**Dependence of the strain normal to the plane of La4Zr3O12 (R-3) on biaxial strain in the (0001) plane**

A series of MACE-MPA-0 calculations with MACE 0.3.16 was used to identify the biaxial strain in the (0001) plane at which the strain normal to the plane of La4Zr3O12 (R-3) comes to −1.2 %, within 0.1 %. Calculations are available only at the following settings: -1, -0.5, +0.5 and +1 %.

The first setting, −0.5 %, gives a value of 0.6 %. It is known that a crystal that is stretched in a plane usually gets thinner across it. As the value so far was too high, the search moved to +0.5 %, where the result was −0.6 %. A linear estimate from the last two results places the target near +1.00 %. At the closest available setting, +1 %, we obtain −1.1 %. The result is within the tolerance, so no further runs were required.